We seek the biaxial strain in the (110) plane for which the calculated mean nearest-neighbour distance of Al2Cu (I4/mcm) equals 2.528 Å within 0.002 Å. All runs use PBE+D4 in CP2K 2026.2. The admissible settings are 0, +1, +2 and +3 %, and no values between them are computed.

The search starts at +3 %. The result there is 2.539 Å. The value so far is too high. Since stretching a crystal usually moves its atoms apart, the next setting is +1 %, which gives 2.516 Å. From a linear estimate based on the last two runs, the target should be reached at roughly +2.0 %. The nearest available setting is +2 %, so the next run is made there. It gives 2.528 Å. Since this value is within the tolerance, no further run is needed. In total, the search took three runs.